We sought the pressure at which the minimum direct gap of ScAlIn4N6 (P3m1) reaches 0.85 eV, within 0.01 eV, using PBEsol calculations in the unnamed plane-wave code. Runs are available at 0, 5, 10, 15 and 20 GPa and at no other settings.

Starting at 20 GPa, we obtain 0.95 eV. Since the first run was made at an extreme setting and the value obtained was too high, the remaining settings all lie on one side. Of these, 10 GPa is the next, and it gives 0.85 eV. This lies within the tolerance, and the search ends here.